### Lattice parameter a of W (bcc) as a function of share of W replaced by Ta

At which share of W replaced by Ta does the lattice parameter a of W (bcc) reach 3.276 Å, within 0.006 Å? We answer this with PBEsol calculations in Quantum ESPRESSO 7.5. The accessible settings are restricted to 0, 12.5, 50, 87.5 and 100 %.

At 87.5 %, the result is 3.260 Å. The result lies below the target. To find the direction, we calculate at 50 % and obtain 3.207 Å. A linear estimate from the last two runs points to about 99 %. We run the nearest setting, 100 %, and obtain 3.280 Å. This is within tolerance of the target, and no further runs are needed.